## A search by band gap among crystals that contain silver

Among 12 crystals that contain silver, we look for one that reaches a band gap of 0.486 eV, within 0.070 eV, calculating each candidate with PBEsol in GPAW 26.7.0. Before these calculations, the crystal structures were relaxed with PBE.

The following table shows the mean atomic mass, known in advance for every candidate.

\begin{tabular}{lrr}
\hline
candidate & structure & mean atomic mass (u) \\
\hline
Cs2AgAuI3Cl3 & Fmm2 & 105.77 \\
In2Cu2AgAu & P-6m2 & 110.26 \\
Ag2CO3 & P-1 & 45.96 \\
LaTi2AgO6 & P4/mmm & 43.85 \\
LiTaNbAgO6 & R3 & 48.47 \\
BaAg2Se2 & I4/mmm & 102.20 \\
K3NbAg6P2S12 & I222 & 54.34 \\
Cu5AgSn2 & Pmm2 & 82.88 \\
InCdAgSb2 & Cmc2\_1 & 115.72 \\
InAg & C2/m & 111.34 \\
CuAgPtSn & F-43m & 121.30 \\
HfAg4S4 & I-42m & 82.02 \\
\hline
\end{tabular}

The choice follows a trend from earlier results for crystals that contain silver: those with a higher mean atomic mass mostly have a smaller band gap. The search starts with LaTi2AgO6, whose band gap comes out as 1.802 eV. A higher mean atomic mass should bring the value down, so we try BaAg2Se2 (102.20 u) and find 0.497 eV. The crystal thus fulfils the condition, and the search ends after two runs.